From 15 crystals that contain gallium, find one with a band gap of 0.772 eV, to within 0.100 eV. Candidates are calculated singly with PBEsol in CP2K. All structures come from an earlier relaxation with PBE, a different method. The mean atomic mass of each candidate is already known:

```
candidate,mean atomic mass (u)
GaAlAs2 (Pmn2_1),61.6
AlGa4As5 (I-4),68.0
SrZn2Ga2 (P4/nmm),71.6
La2AlGaO6 (R-3),47.1
SrZrGa4Pd4 (P4mm),88.3
Lu3Ga5Ni (P-62m),103.6
TaGaC2 (R3m),68.7
ScTaGa2Si2 (C2),70.3
Ga2InBN4 (P3m1),40.1
Sc4GaN5 (R-3m),32.0
Al2GaInO6 (Cm),33.5
Ga3InAs4 (P3m1),78.0
Al5GaAs5P (Pm),50.9
AlGaO3 (R-3),28.9
ScGaInN3 (C2/m),45.3
```

For crystals that contain gallium, earlier results suggest that a higher mean atomic mass mostly comes with a smaller band gap. The candidates are picked with this in mind.

First comes Al5GaAs5P. Its band gap is 1.174 eV.

The result lies above the target, so GaAlAs2, whose mean atomic mass is higher at 61.6 u, is tried. It gives 0.747 eV.

Since this result meets the target within the tolerance, this crystal is the answer.